Among 13 crystals of three elements, which one has a mean nearest-neighbour distance of 2.74 Å, within 0.03 Å? I find out with PBEsol calculations in VASP, one crystal at a time. For each candidate I already have the mean atomic mass, shown in the table below.

| candidate | structure | mean atomic mass (u) |
|---|---|---|
| Al4Ni3Pt | P4/mmm | 59.9 |
| TiCrN2 | P-3m1 | 32.0 |
| MnCo9Pt2 | P-3m1 | 81.3 |
| HfWC2 | P4/mmm | 96.6 |
| NiPt5Si3 | Amm2 | 124.3 |
| ScZn2Au | Heusler | 93.2 |
| AlSbO4 | P3_221 | 35.5 |
| Zn5Cd3O8 | Pm | 49.5 |
| In4Sb3P | P3m1 | 106.9 |
| Zr6P5C | C2/m | 59.5 |
| Ca3PbO | Pm-3m | 68.7 |
| Zr4CuAg | C2/m | 89.4 |
| NbSiC2 | P6_3mc | 36.3 |

Among crystals of three elements, earlier results show that a higher mean atomic mass mostly comes with a larger mean nearest-neighbour distance. So I use the mean atomic mass to decide which candidate to try.

The first candidate is Ca3PbO, and its mean nearest-neighbour distance comes out as 2.60 Å.

I need a higher value, so I go to a crystal with a higher mean atomic mass. For MnCo9Pt2, with 81.3 u, I get 2.49 Å.

This does not follow the rule of thumb: the result for MnCo9Pt2 is further from the target. So mean atomic mass is not everything, and the search goes on. Since the value is too low, I move to In4Sb3P, whose mean atomic mass is higher at 106.9 u. The result is 2.72 Å.

So this crystal is the one I wanted, and I stop here.